# Crystals that contain selenium: selection of a crystal with a given band gap

This search concerns 15 crystals that contain selenium, of which one with a band gap within 0.05 eV of 0.66 eV is to be found. Each candidate is evaluated separately in VASP with PBE.

The table below lists the formation energy of the candidates, as determined in earlier calculations.

| candidate | structure | formation energy (eV/atom) |
|---|---|---|
| GaGeBiSe4 | I-4m2 | -0.20 |
| Bi5Sb3Te3Se3 | Cm | -0.17 |
| Sc3CuTeSeS3 | P-6 | -1.12 |
| Bi8Te3Se3 | C2/m | -0.22 |
| TiMoSeS | P3m1 | -0.70 |
| GaTlTeSe | C2 | -0.27 |
| Cd2Pb3Se2S3 | R3m | -0.51 |
| Zn3Cd2PbSe6 | Cm | -0.59 |
| Ag2SnPbSe4 | I-4 | -0.28 |
| Zn2SeS | P6_3mc | -0.74 |
| HfV2MoSe8 | Cmmm | -0.60 |
| NaLiTa2Se6 | R3 | -0.73 |
| Ga2FeSe4 | I-42m | -0.45 |
| LiBiSe3 | R-3c | -0.24 |
| MgSc2Se4 | spinel | -1.58 |

The choice of candidates is guided by earlier results for crystals that contain selenium, in which a higher formation energy mostly goes with a smaller band gap.

MgSc2Se4 was calculated first and yielded 1.09 eV. Since the value was above the target, Zn2SeS was tried next, with a higher formation energy of -0.74 eV/atom. The result was 1.35 eV. Contrary to expectation, Zn2SeS gave a result further from the target, so the formation energy cannot serve as the sole guide. Further candidates are considered. To bring the value down, the search moved to a higher formation energy: Bi8Te3Se3, with -0.22 eV/atom, gave 0.00 eV. Joining the last two results by a straight line, the target corresponds to a formation energy of approximately -0.47 eV/atom. The calculation for Ga2FeSe4, the nearest remaining candidate at -0.45 eV/atom, gave 0.00 eV. As the last result is too low, NaLiTa2Se6, with a lower formation energy (-0.73 eV/atom), was calculated next and gave 0.67 eV. This is within the tolerance of the target, so this crystal is the one sought, and the search was ended after five runs.